Biaxial strain in the (0001) plane as a means of setting the band gap of LiScS2 (P3m1)

Using VASP and PBE+D3(BJ), a series of runs was performed on LiScS2 (P3m1) to locate the biaxial strain in the (0001) plane at which its band gap equals 1.041 eV within 0.020 eV. Only the following settings can be computed: -1, 0, +1 and +2 %.

The first run, at 0 %, gives 0.716 eV. As the value falls short of the target and the direction is not yet known, the next run is placed at +1 %. It gives 0.873 eV. Fitting a straight line to the two most recent points suggests about +2.1 %. The closest setting that can be used is +2 %, where the result is 1.032 eV. This result is close enough to the target, within the stated tolerance, and the search ends at this point.